Which of the sheets that contain tellurium has the wanted ionisation energy

To find which of 8 sheets that contain tellurium had an ionisation energy of 4.7 eV (tolerance 0.1 eV), I calculated the ionisation energy candidate by candidate using VASP 6.6.1 with HSE03. The crystal structures had been relaxed with PBE+D3(BJ) before these calculations.

The band gap of each candidate was already known from earlier calculations:

| candidate | form | band gap (eV) |
|---|---|---|
| MnBi2Te4 | single layer | 1.3 |
| MnBiSbTe4 | 2 layers | 0.6 |
| InTe | turned 180°, Te over Te | 1.7 |
| BiSbTe3 | 2 layers | 0.6 |
| BiSb7Te12 | single layer | 1.0 |
| Bi2Te3 | 2 layers | 0.8 |
| Sb2Te3 | 3 layers | 0.4 |
| Bi3SbTe6 | 2 layers | 0.7 |

I relied on a trend seen in earlier results for sheets that contain tellurium: a larger band gap mostly came with a higher ionisation energy.

First I calculated MnBi2Te4. Its ionisation energy was 5.1 eV. Since the value was too high, I went for Bi3SbTe6, with a smaller band gap of 0.7 eV. It came out at 5.1 eV. The result was above the target, so the next candidate needed a smaller band gap. I chose Sb2Te3 (0.4 eV), which gave 4.7 eV. That was within the tolerance of the target, so this crystal was the one I was looking for.